### Exercise: searching crystals that contain niobium for a wanted density

Exercise: which of 14 crystals that contain niobium has a density of 8.2 g/cm³, within 0.2 g/cm³? The density is calculated with PBE in the unnamed plane-wave code, one candidate at a time.

The mean atomic mass is known in advance for each crystal. Here are the values.

```
candidate,structure,mean atomic mass (u)
Y2HfNbO7,Cm,51.0
Zr2NbMo3N6,P3m1,53.9
NbTeS,F-43m,84.2
Nb3Ni8,C2/m,68.0
Zr3HfNb2C3N3,P31m,59.7
TiNbAl2Ni4,R-3m,53.7
TiNb2Mn3P6,P-31m,48.7
Na3LiNb2Sb2O12,R3,34.9
HfNbCN,R3m,74.4
Ta2NbN3,P-62m,82.8
Hf3NbO8,P4/mmm,63.0
HfTi2TaNb2N6,Pmm2,60.4
Nb2V2CN3,Cm,42.7
TaNb4C5,R-3m,61.3
```

To choose, we look at earlier results for crystals that contain niobium. There, a higher density mostly goes with a higher mean atomic mass.

The search begins with Hf3NbO8, which gives 9.6 g/cm³.

The value exceeds the target. Next is TiNbAl2Ni4, with a lower mean atomic mass, namely 53.7 u. The calculation gives 6.8 g/cm³.

A linear estimate from the last two results gives a mean atomic mass of about 58.4 u. Among the crystals left, Zr3HfNb2C3N3 is nearest, at 59.7 u. There we get 8.3 g/cm³.

This crystal meets the target of 8.2 g/cm³. We stop after three runs.